Finding the biaxial strain in the (0001) plane that gives V2Ge2Te5 (P-3m1) a chosen volume per atom

At what biaxial strain in the (0001) plane does the volume per atom of V2Ge2Te5 (P-3m1) reach 27.02 Å³, to within 0.02 Å³? We answer this with calculations using rVV10 in the unnamed code. The choice is restricted to -1.5, -1, -0.5 and 0 %, since these are the only settings at which a run can be made.

The search opens with a run at 0 %, which gives 27.18 Å³.

So far the value is too high. Physics gives a clear hint here: stretching a crystal usually gives it more volume. Following that hint, we move to −1 % and obtain 26.89 Å³.

A linear estimate from the last two runs puts the target near −0.55 %. The nearest setting we can use is −0.5 %, and it gives 27.03 Å³.

This result lies within the tolerance, which completes the search.